Setting the in-plane stress of Ga3AsP2 (P3m1) through the choice of biaxial strain in the (0001) plane

At which biaxial strain in the (0001) plane does the in-plane stress of Ga3AsP2 (P3m1) reach 2.9 GPa, within 0.3 GPa? PBEsol calculations in VASP answer this. Runs can be done only at -1.6, -0.8, +0.8 and +1.6 %.

The run at -1.6 % comes first and returns -3.1 GPa. So far the result is too low, and more stretching needs more tensile stress. The search therefore moves to +0.8 % and obtains 1.4 GPa.

A straight line through the last two runs reaches the target near +1.60 %. The nearest available setting is +1.6 %, which gives 2.8 GPa. At +1.6 % the result, 2.8 GPa, is close enough to 2.9 GPa. The search took three runs.

The table lists all runs described above in the order in which they were made.

```
strain (%)  in-plane stress (GPa)
-1.6                         -3.1
0.8                           1.4
1.6                           2.8
```